For Hf6CN5 (C2/m), the question is which strain along [100] under uniaxial stress brings the transverse strain to 0.326 % within 0.030 %. Calculations with PBE in VASP 6.6.1 were used to find out. Only a fixed set of settings was available for the calculations, namely -1.6, -0.8, +0.8 and +1.6 %, so the answer has to be one of these.

A first run was made at +0.8 %, and the result is −0.146 %. It is known that a crystal that is stretched in one direction usually shrinks across it. As the result up to this point was too low, this pointed towards −1.6 %, which gave 0.306 %. This lies close enough to the target of 0.326 %, and the search was therefore stopped after two runs.